Which of the 12 crystals of four elements has an effective hole mass of 0.478 mₑ, give or take 0.050 mₑ? I checked one candidate at a time with r2SCAN+D4 calculations in the unnamed plane-wave code.

From calculations done before, the band gap of each candidate is as follows:

| candidate | structure | band gap (eV) |
|---|---|---|
| Na2In3AgS6 | C2/m | 1.266 |
| Zn2GaNO2 | Cmc2_1 | 1.604 |
| AlAgSiS4 | I-4 | 3.354 |
| Al2Ga3SbAs4 | R3m | 0.474 |
| Ba2Sr2P2O | I4/mmm | 0.916 |
| Al5Ga3Sb4As4 | Cm | 0.389 |
| InAg2BS4 | I-4 | 1.504 |
| Na2TlAgO2 | I4mm | 0.814 |
| Ga2AgAsSe2 | I-4m2 | 0.399 |
| Ba4Cu2Se3O3 | Cm | 0.372 |
| In6TeSe2S3 | Cm | 0.961 |
| Mg2GaIn3O8 | R-3m | 2.715 |

The guide here was a trend from earlier results for crystals of four elements, in which a larger band gap mostly comes with a larger effective hole mass.

I started with AlAgSiS4, which gave 1.440 mₑ.

Too high, so I picked Na2In3AgS6, whose band gap of 1.266 eV is smaller. Its result was 0.496 mₑ.

That puts it within the tolerance, so I stopped the search with this crystal.